**Selection of a crystal from crystals that contain aluminium by its formation energy**

Which of 11 crystals that contain aluminium has a formation energy of -0.633 eV/atom, within 0.100 eV/atom? The formation energy is calculated for one candidate at a time, with MACE-MPA-0 in MACE.

The volume per atom of each candidate, known from earlier calculations, is listed in the following table.

| candidate | structure | volume per atom (Å³) |
|---|---|---|
| Al4SbAs2P | Cm | 23.939 |
| AlFeNiRu | F-43m | 12.823 |
| Al5CoNi4 | P4/m | 11.931 |
| Al5CuWMo | P4/mmm | 14.291 |
| La2YAlO6 | C2/m | 13.269 |
| Al3Ir | P-6m2 | 15.041 |
| Nb3AlN4 | Pm-3m | 10.694 |
| AlNi2AuSb2 | R3m | 18.322 |
| ScAl2GaO6 | P2_1/c | 10.065 |
| LaAl6 | P4/nbm | 20.421 |
| Ce2AlRuO6 | P4/mmm | 11.569 |

Earlier results for crystals that contain aluminium show that those with a larger volume per atom mostly have a higher formation energy. This was used to guide the choice of candidates.

The search begins with Al3Ir, which gives -0.328 eV/atom.

With the result too high, Al5CuWMo is taken next, as its volume per atom of 14.291 Å³ is smaller. It gives -0.200 eV/atom.

Contrary to the rule of thumb, Al5CuWMo lies further from the target. The volume per atom alone therefore does not decide the result, and the search goes on. Since the value is too high, a candidate with a smaller volume per atom is chosen. AlFeNiRu (12.823 Å³) gives -0.305 eV/atom.

The last value lies above the target. Moving to a smaller volume per atom, Ce2AlRuO6 (11.569 Å³) is calculated, and -2.663 eV/atom is obtained.

A crystal with a larger volume per atom is required, as the last value is too low. Al5CoNi4, whose volume per atom is 11.931 Å³, yields -0.645 eV/atom.

The target of -0.633 eV/atom is matched within the tolerance by this crystal, and the search was closed after five runs.